The search covers 15 crystals that contain arsenic and looks for a longitudinal speed of sound of 5.973 km/s within 0.100 km/s. Each candidate is calculated in turn with GFN1-xTB in tblite 0.8.0. The following table gives the mean atomic mass of every candidate, known in advance.

```
candidate          mean atomic mass (u)
In4AsP3 (Cm)                         78
Ga5SbAs3P (R3m)                      73
In3As2P (Pmm2)                       88
AlGa3SbAs3 (P3m1)                    73
Al3Ga2As4P (R3m)                     55
AlAs (Pa-3)                          51
AlGa5As6 (P3m1)                      69
B4SbAsP2 (R3m)                       38
AlGa2As2P (I-4m2)                    58
GaInAs2 (P3m1)                       84
Al6AsP5 (P3m1)                       33
AlGa4As5 (R3m)                       68
Al2AsP (P3m1)                        40
In4AsP2N (P-42m)                     76
Al2Ga2AsP3 (Fmm2)                    45
```

For crystals that contain arsenic, the longitudinal speed of sound is mostly lower where the mean atomic mass is higher, according to earlier results. The next candidate is chosen on this basis. AlAs comes first and gives 5.122 km/s. Since the value is too low, the next candidate is Al2AsP, whose mean atomic mass is lower (40 u). Result: 6.027 km/s. The crystal therefore meets the target 5.973 km/s, which completes the search.